### Matching a desired density among crystals that contain sulfur

Among 9 crystals that contain sulfur, the search looks for one whose density comes to 6.5 g/cm³, give or take 0.1 g/cm³, calculating candidates one by one with r2SCAN in the unnamed plane-wave code.

Each candidate comes with a known mean atomic mass, collected in the table below.

```
candidate   structure  mean atomic mass (u)
ZnCuS2          P-4m2                 48.26
ZnCd2S3            C2                 64.40
Co2NiS4        spinel                 43.54
ZrPtS4           Imma                 69.09
In2S3             R-3                 65.16
In3TlS4         I-42m                 84.63
AlAgS2           P3m1                 49.74
CdHg5S6          P31m                108.98
LiInSeS    I2_12_12_1                 58.20
```

Earlier results for crystals that contain sulfur offer a useful guide: among them, a higher mean atomic mass mostly goes with a higher density. That pattern shapes the choice of which candidate to try. The search starts with ZnCuS2, which gives 4.4 g/cm³. Being too low, the result points towards a higher mean atomic mass, so In3TlS4 is tried next. Its mean atomic mass is 84.63 u, and it yields 5.4 g/cm³. The result falls short, which calls for a crystal with a higher mean atomic mass. The choice falls on CdHg5S6, at 108.98 u, and the calculation gives 7.0 g/cm³. The search closes here with nothing found. The results so far, read together with the rule that guided each choice, place the wanted mean atomic mass between 84.63 u and 108.98 u. No candidate left to try lies in that range, and the closest any result came was CdHg5S6's 7.0 g/cm³.